This section looks at the density of SrCaCd4Bi4 (P2/m). We look for the biaxial strain in the (001) plane where it equals 7.62 g/cm³, within 0.03 g/cm³. All runs use PET-MAD-S 1.6 in UPET 0.3.1. Only the following settings are possible for the runs: -3, -1.5, 0, +1.5 and +3 %.

The first result, at 0 %, is 7.35 g/cm³. The result was too low, so the setting had to change. From physics, stretching a crystal usually lowers its density. This points to -3 %, which gave 7.64 g/cm³.

This is within the tolerance of the target, so the search ends. To reach exactly 7.62 g/cm³, interpolation between the runs suggests a setting of about -2.79 %.